At which biaxial strain in the (100) plane does the minimum direct gap of Sr2Ca2As2O (Cmm2) reach 1.695 eV, within 0.004 eV? We answer this with a series of r2SCAN calculations in VASP. Runs were possible at -2, -1, 0, +1 and +2 % and at no other settings, which limits the question to these points.

The first run, at +1 %, gives 1.736 eV. The result lies above the target, and with only one run the direction is unknown, so a second run follows at 0 %, giving 1.715 eV. Drawing a straight line through the last two results places the target near -1.0 %. The run at -1 %, the nearest possible setting, gives 1.694 eV. The result falls within the tolerance, which ends the search after three runs.